This search goes through 11 crystals of three elements for a transverse speed of sound of 4.28 km/s, within 0.10 km/s. PBEsol calculations in the unnamed plane-wave code treat one candidate at a time.

Known mean atomic mass of the candidates:

```
candidate	structure	mean atomic mass (u)
BaPbO2	R-3m	94.1
AlMoC2	P-6m2	36.7
Rb5KF6	C2/m	48.4
TiBiO3	cubic perovskite	61.0
V12AlSn3	Fm-3	62.2
Ti2AlPt	P3m1	79.4
Ca6SeS5	P-62m	40.0
HfGe5N8	R-3m	46.7
SbNO	I2_12_12_1	50.6
PtSnSe4	Imma	104.9
Ni5GeAs	P4/mmm	63.0
```

For crystals of three elements, earlier results link a higher mean atomic mass to a lower transverse speed of sound in most cases, which helps pick the next candidate.

The first candidate is Ti2AlPt, with a transverse speed of sound of 2.74 km/s. Below the target. HfGe5N8 has a lower mean atomic mass, 46.7 u, and gives 4.31 km/s. This crystal meets the target of 4.28 km/s, and the search ends after two runs.